Calculations with PBE, run in Quantum ESPRESSO 7.5, are used to locate the share of Zn replaced by Mg at which the volume per atom of ZnSiN2 (R-3m) comes to 8.787 Å³, with a tolerance of 0.009 Å³. Calculations are available at 0, 25, 50, 75 and 100 % and at no other settings.

A first calculation is made at 75 % and returns 8.659 Å³.
Too low as it stands, the result leaves open which direction to take, so a second calculation follows at 100 %. It yields 8.612 Å³.
Drawing a straight line through the two latest points, one expects the target at roughly 7 %. At 0 %, the nearest setting available, the calculation gives 8.789 Å³.
This lies within the tolerance of the target, and the search ends after three runs.